**HfSiO4 (F-43m): finding the strain along [111] under uniaxial stress that gives a chosen maximum zone-centre phonon frequency without LO shift**

For HfSiO4 (F-43m), the maximum zone-centre phonon frequency without LO shift depends on the strain along [111] under uniaxial stress. Runs with PBEsol in the unnamed code are used to find where it equals 1072 cm⁻¹, within 1 cm⁻¹. Calculations can be run only at the settings -3.6, -2.4, -1.2 and 0 %.

At 0 %, the calculation yields 1062 cm⁻¹. The opening run sat at one end of the range of settings. Its value is too low. This leaves only the settings on one side. The search continues with -1.2 %, which yields 1067 cm⁻¹. The last two runs define a straight line. It meets the target at roughly -2.4 %, so the next run is at -2.4 %. The value is 1072 cm⁻¹. This lies within the tolerance. The search ends here.